**Biaxial strain in the (0001) plane as a control of the in-plane stress in Hg2SeS (P3m1)**

At which biaxial strain in the (0001) plane does the in-plane stress of Hg2SeS (P3m1) come to -1.0 GPa, within 0.2 GPa? We answer this with PBE calculations in VASP. Calculations are available only at -2.4, -1.2, +1.2 and +2.4 %.

The calculation at -2.4 %, the starting point, gives -1.9 GPa. The value so far is too low. Since more stretching needs more tensile stress, the next run used +1.2 %, which gave 0.9 GPa.

The linear estimate from the last two runs places the target near -1.2 %. We run at -1.2 %, the closest available setting, and obtain -1.0 GPa. This result lies within the tolerance, which ends the search after three runs.